### Finding the share of Co replaced by Ni that brings GdCo5 (P6/mmm) to a chosen density of states near the Fermi level

We look for the share of Co replaced by Ni that brings the density of states near the Fermi level of GdCo5 (P6/mmm) to 1.301 states/eV per atom, within 0.020 states/eV per atom, using PBEsol calculations in VASP. We can compute the crystal only at 0, 40, 60, 80 and 100 %.

Starting at 100 %, we get 1.107 states/eV per atom. The search starts at an extreme setting, and the value there is too low. That leaves only one direction to go. Setting 80 % comes next and yields 1.172 states/eV per atom. A linear estimate places the target around 40 %. We take the nearest setting, 40 %, and obtain 1.311 states/eV per atom. The value falls inside the tolerance around the target, which ends the search after three runs.